## Identification of a crystal of prescribed substitution energy among nitrogen-doped crystals that contain oxygen

Among 11 nitrogen-doped crystals that contain oxygen, the one with a substitution energy of 4.84 eV, within 0.06 eV, was sought. The substitution energy was calculated for one candidate at a time with MACE-MPA-0+D3(BJ) in MACE. The change in volume per atom of each candidate, as known from earlier calculations, is listed in the following table.

<table>
<tr><th>candidate</th><th>crystal structure</th><th>defect</th><th>change in volume (%)</th></tr>
<tr><td>HfTi3O8</td><td>C222</td><td>N-doped, cell of 36 atoms</td><td>0.0</td></tr>
<tr><td>HfSi2SnO8</td><td>Cmm2</td><td>N-doped, cell of 24 atoms</td><td>0.7</td></tr>
<tr><td>RbLaTiO4</td><td>I4mm</td><td>N-doped, cell of 35 atoms</td><td>0.7</td></tr>
<tr><td>MgTiO3</td><td>C2/m</td><td>N-doped, cell of 30 atoms</td><td>0.8</td></tr>
<tr><td>HgO</td><td>Pnma</td><td>N-doped, cell of 32 atoms</td><td>-0.9</td></tr>
<tr><td>SiGeO4</td><td>P2_1</td><td>N-doped, cell of 24 atoms</td><td>0.5</td></tr>
<tr><td>ZrTi3O8</td><td>Cm</td><td>N-doped, cell of 36 atoms</td><td>0.0</td></tr>
<tr><td>LiBO2</td><td>P2_1/c</td><td>N-doped, cell of 32 atoms</td><td>2.6</td></tr>
<tr><td>HfSnO4</td><td>P-3m1</td><td>N-doped, cell of 24 atoms</td><td>0.0</td></tr>
<tr><td>SrBi2O6</td><td>P-31m</td><td>N-doped, cell of 27 atoms</td><td>0.1</td></tr>
<tr><td>MgZnCdO3</td><td>Cm</td><td>N-doped, cell of 24 atoms</td><td>0.5</td></tr>
</table>

Among nitrogen-doped crystals that contain oxygen, a larger change in volume per atom has been found in earlier results to go mostly with a higher substitution energy, and the choice of candidates was guided accordingly. The calculation for N-doped HgO, taken first, gave 3.64 eV. Too low a result led to the choice of a crystal with a larger change in volume per atom, namely N-doped MgTiO3 (0.8 %), which yielded 5.10 eV. As the value exceeded the target, N-doped SiGeO4, whose change in volume per atom is smaller at 0.5 %, was calculated next and gave 4.83 eV. The result matches the target of 4.84 eV, and the search among the crystals was ended.